In this example, the share of Si replaced by Ge is sought at which the lattice parameter c of Si3N4 (P6_3/m) reaches 2.965 Å, within 0.009 Å. The question is answered by calculations with PET-OMat-S+D3(BJ) in UPET. Runs are restricted to a fixed set of settings, namely 0, 33.3, 50, 83.3 and 100 %.

The first run is made at 0 %, and a value of 2.908 Å is obtained.

A value that is too low was found at the first setting, which lies at the edge of the available range. All remaining candidates are on one side of it. 33.3 % is therefore chosen, and the result is 2.967 Å. The target is therefore met within the tolerance, and the search ends here after two runs.